### Search over thickness of a film with (111) faces for a prescribed mean nearest-neighbour distance of Cu (fcc)

The question is at which thickness of a film with (111) faces the mean nearest-neighbour distance of Cu (fcc) equals 2.529 Å, to within 0.001 Å. It is answered by EAM calculations carried out in LAMMPS 22 Jul 2025. Runs are available only at the following settings: 4.1, 6.2, 8.3 and 10.3 Å.

The first run is made at 6.2 Å and gives 2.526 Å. Result too low. To establish the direction, the next run is at 10.3 Å: 2.534 Å. A setting between 6.2 Å and 10.3 Å is required, so the next run is at 8.3 Å. The value obtained is 2.529 Å. This is within the tolerance, and the search ends.